# Finding a crystal with a set density among crystals that contain silicon

The task is to find, among 9 crystals that contain silicon, one whose density is 7.44 g/cm³, within 0.20 g/cm³. Candidates are calculated one after another with PBE in GPAW. Here are the candidates with their known mean atomic masses:

```
candidate          mean atomic mass (u)
Si3Ge4Sn3 (Cm)                    73.09
SiGe7Pb4 (P3m1)                  113.77
WMoSi4 (C2/m)                     65.36
Si3Ge (P-3m1)                     39.22
SiGe3Sn2 (Cmc2_1)                 80.57
CuSiP2 (I-42d)                    38.39
TiFe6Si6 (P6/mmm)                 42.42
HfSiSnC (Pmm2)                    84.32
NiPt3Si4 (I4mm)                   94.53
```

The choice is guided by earlier results for crystals that contain silicon, where a higher mean atomic mass mostly went along with a higher density.

The calculation for Si3Ge4Sn3, our first candidate, gives a density of 4.63 g/cm³. The result is below the target, which points to a crystal with a higher mean atomic mass. For NiPt3Si4, with a mean atomic mass of 94.53 u, the value obtained is 11.07 g/cm³. Drawing a straight line through the two latest results gives a mean atomic mass of about 82.45 u. We take HfSiSnC, at 84.32 u the closest of those left, and get 7.55 g/cm³. The value is within the tolerance, so the search ends with this crystal after three runs.